For AgGaS2 (I-42d), the thickness of a film with (110) faces is varied until the band gap comes within 0.040 eV of 2.525 eV, with each setting calculated in VASP 6.6.1 at the PBEsol level. Calculations can be performed only at 4, 6, 8 and 10 Å.

The initial setting is 10 Å, for which the calculation gives 1.685 eV. With the first run made at a limit of the range and its value too low, settings on only one side are left for consideration. 8 Å is selected next. The result is 1.753 eV. Since the last change brought the value closer but not yet to the target, a run at 6 Å, beyond the previous setting, is carried out and yields 1.817 eV. The value moved toward the target without reaching it. The setting is therefore advanced further, to 4 Å, where 2.515 eV is obtained. With this result inside the tolerance, the search is complete after four runs.